This page tracks a search for the biaxial strain in the (110) plane that brings the band gap of GaP (zinc blende) to 1.28 eV within 0.01 eV, with each run done in CP2K at the PBE level. Only the settings -0.5, 0, +0.5 and +1 % are available for runs, so the search is limited to these.

The first run, at 0 %, gives 1.47 eV. Since the value is too high and one point alone gives no direction, we try +0.5 % next, which yields 1.38 eV. Drawing a straight line through the last two results puts the target near +1.06 %, so we run at +1 %, the closest setting available, and get 1.28 eV. That is close enough to the target of 1.28 eV, and no further runs are needed.

The table below lists every run described above, in the order they were carried out.

```
strain (%),band gap (eV)
0,1.47
0.5,1.38
1,1.28
```